# Worked example: choosing from crystals that contain lanthanum by volume per atom

Worked exercise: from a list of 11 crystals that contain lanthanum, identify one with a volume per atom of 21.65 Å³, give or take 0.60 Å³. The calculations use PBE in VASP and are done one by one.

Each candidate's mean atomic mass is available in advance, and the values are set out below.

| candidate | structure | mean atomic mass (u) |
|---|---|---|
| LaYRu4P4 | C2/m | 75.60 |
| NaLaTi2O6 | Cmmm | 35.36 |
| La2AlPt4Si2Ge | P2_1/m | 121.39 |
| CaLaSn | P6_3/mmc | 99.23 |
| KLa2TaO6 | P4mm | 59.39 |
| La4FeSb9 | C2/m | 121.95 |
| KLaSn2O6 | Pmm2 | 51.14 |
| La2FeMoPb2 | P-4m2 | 140.67 |
| LaGaPd2Sb | P4/nmm | 108.65 |
| La2YAlO6 | P3m1 | 48.97 |
| BaLa2V5 | P6_3/mmc | 83.73 |

Earlier results for crystals that contain lanthanum show that those with a higher mean atomic mass mostly have a larger volume per atom. We use this to guide the choice. The search opens with La2FeMoPb2, which gives 26.60 Å³. To bring the value down, we move to LaGaPd2Sb, whose mean atomic mass of 108.65 u is lower. Its result is 21.49 Å³. This is the crystal that meets the target of 21.65 Å³, and we stop after two runs.